To find the strain along [001] under uniaxial stress that brings the uniaxial stress of SnPb2S3 (I4/mmm) to 1.3 GPa (within 0.2 GPa), a series of PET-OMAD-S calculations was run in UPET 0.3.1. Only the following settings can be checked: -1.5, -0.75, +0.75 and +1.5 %.

First, at -0.75 %: -1.1 GPa.

So far the value is too low, and more stretching needs more tensile stress. On that basis +1.5 % is next. Outcome: 1.8 GPa.

Since the results at -0.75 % and +1.5 % bracket the target, the next run is at +0.75 %, which lies between them. Result: 1.0 GPa.

The search ends without a match. The target of 1.3 GPa lies between the results for +0.75 % and +1.5 %, two neighbouring settings, but neither is within tolerance. The closest is +0.75 %, with 1.0 GPa. A straight line between the two results reaches the target at about +1.03 %.

Below is the complete list of runs, kept in the order they were performed.

```
strain (%)  uniaxial stress (GPa)
-0.75                        -1.1
1.5                           1.8
0.75                          1.0
```